Among 10 films that contain magnesium, we want one whose ionisation energy comes to 5.165 eV, within 0.080 eV. The calculations use PBE0@PBE in GPAW, one candidate at a time. Keep in mind that the structures were first relaxed with r2SCAN, and only then were the values calculated with another method. The table below lists the band gap for each candidate, taken from earlier calculations.

```
candidate        crystal structure    film  band gap (eV)
MgO(001)                 rock salt   6.3 Å            5.8
Mg3P2(111)                   Pn-3m   3.5 Å            2.8
Mg4PBr5(10-10)               P-62m  13.6 Å            3.9
BaMgC2O6(11-20)               R-3m  10.1 Å            6.7
MgGeO2(001)                   Pnma   5.0 Å            4.8
Mg3Se2S(11-20)                P3m1   8.3 Å            4.6
MgZnSe2(11-20)                P3m1   8.3 Å            4.1
Mg5Te3Se2(100)                C2/m   4.6 Å            3.0
MgTe(11-20)               wurtzite   9.1 Å            4.2
MgSb2O6(100)              P4_2/mnm   7.1 Å            4.3
```

Earlier results for films that contain magnesium show that those with a larger band gap mostly have a higher ionisation energy. We use this to guide our choice.

1. We begin with Mg4PBr5(10-10), and the result is 6.595 eV.
2. That is too high, so next we try a crystal with a smaller band gap: Mg3P2(111), whose band gap is 2.8 eV. It gives 5.133 eV.

That is the crystal we wanted. The search ends here.